**Finding the share of Si replaced by Ge that gives WSi2 (I4/mmm) the right volume per atom**

The aim here is to find the share of Si replaced by Ge at which the volume per atom of WSi2 (I4/mmm) reaches 15.06 Å³, within 0.08 Å³. Calculations with r2SCAN in the unnamed code provide the answer. Because runs can only be performed at 0, 12.5, 62.5, 87.5 and 100 %, the question comes down to choosing among these settings.

At 62.5 %, the opening run comes out at 14.44 Å³.

Too low, then. With just one result there is no telling which way to turn, so the search tries 100 % next and obtains 15.06 Å³. With that, the target of 15.06 Å³ is met within the tolerance, and two runs turned out to be enough.